**Si3C (Imm2): lattice parameter b controlled by share of Si replaced by B**

For Si3C (Imm2), the share of Si replaced by B is sought at which the lattice parameter b comes to 11.499 Å (within 0.005 Å). The runs use r2SCAN+D3(BJ)-ATM in the unnamed plane-wave code. Runs are possible only at the following settings: 0, 1.85, 3.33 and 8.33 %.

A first run at 8.33 % yields 11.418 Å. The value from the first run, taken at an end of the range, is too low. This leaves the settings on one side only, and 1.85 % comes next, giving 11.496 Å. That is within the tolerance. The search stops here, after two runs.